Finding the share of Ir replaced by Rh that gives AlIr (CsCl type) the right bulk modulus

Calculations with PET-OMAD-S in UPET 0.3.1 are used to track down the share of Ir replaced by Rh at which the bulk modulus of AlIr (CsCl type) comes to 210 GPa, allowing a margin of 2 GPa. Because runs can only be performed at 0, 25, 50, 75 and 100 %, the question comes down to choosing among these settings.

The search begins at 100 %, where the result is 190 GPa.

Since the opening run was already at an extreme setting and fell short, the search could only move in one direction from there. It turned next to 50 %, which yields 210 GPa.

With that, the target of 210 GPa is met within the tolerance, and two runs turned out to be enough.